At which pressure does the band gap of Tl3PBr6 (Fm-3m) come to 0.27 eV, within 0.02 eV? We answer this with PBE calculations in VASP 6.6.1. Runs are possible only at 0, 0.5, 1 and 1.5 GPa.

At 0 GPa, the first run gives 0.67 eV. Result of the first run: too high, at the end of the range of settings. The search therefore continues on the one remaining side, with 0.5 GPa, which gives 0.53 eV. By a straight line through the last two points, the target lies near 1.43 GPa. At 1.5 GPa, the closest available, the result is 0.28 eV. The target, 0.27 eV, is met within tolerance. Search complete.